Which of 8 crystals that contain vanadium has a formation energy of -1.03 eV/atom, within 0.08 eV/atom? To find out, the formation energy is calculated for one candidate at a time with PBE in SIESTA 5.4.2.

Earlier calculations give the volume per atom of each candidate, and these values are listed in the table below.

```
candidate,structure,volume per atom (Å³)
Zr2HfVN4,P4mm,11.517
TiVRe,Imma,15.622
Hf2VWSi4,Pmmm,15.720
TaVN,P4/nmm,11.788
NaVZnO4,Cmcm,12.360
VWO4,Pmn2_1,10.783
KVO2,P4/mmm,13.118
V3WO8,Pmmm,10.432
```

Earlier results for crystals that contain vanadium show that those with a larger volume per atom mostly have a higher formation energy as well. This trend guides the choice of which candidate to try next. The first candidate is NaVZnO4, and its formation energy comes out as -2.20 eV/atom. Because the last value is too low, the next candidate should have a larger volume per atom. TiVRe, at 15.622 Å³, is chosen and yields -0.29 eV/atom. Since the value lies above the target, we turn to a crystal with a smaller volume per atom, namely KVO2 with 13.118 Å³, and obtain -1.06 eV/atom. With that, the search is over, since this crystal matches the target within the tolerance after three runs.